Aim of these runs: find the pressure at which the lattice parameter c of TaNb2VO10 (Pm) comes to 12.5019 Å within 0.0100 Å. Method: PBEsol, program: VASP. Runs are possible at 0, 4, 8 and 12 GPa only, so I have to work with those points.

Starting point: 0 GPa, giving 12.6485 Å. Pressure usually shortens the lattice parameters. With the current value too high, that points me to 4 GPa, and the run there gives 12.5767 Å. Drawing a straight line through the last two results, I expect the target near 8.2 GPa. I run the closest setting, 8 GPa, and get 12.5043 Å. This is close enough to 12.5019 Å, and the search ends.

Table of all runs so far, in the order made:

| pressure (GPa) | c (Å) |
|---|---|
| 0 | 12.6485 |
| 4 | 12.5767 |
| 8 | 12.5043 |